The pressure that brings the lattice parameter a of Mg3Sb2 (P-3m1) to 4.5617 Å ± 0.0050 Å is sought, using PET-MAD-S 1.6 in UPET 0.3.1. Runs are possible only at 0, 1, 2, 3 and 4 GPa.

A first calculation at 3 GPa yields 4.4817 Å. Pressure usually shortens the lattice parameters. As the value is too low, 2 GPa is the next setting to try. It gives 4.5067 Å.

A linear estimate from the last two runs puts the target at about -0.2 GPa. The run at 0 GPa, the closest setting, gives 4.5644 Å. The result lies within the tolerance, and no further runs are needed.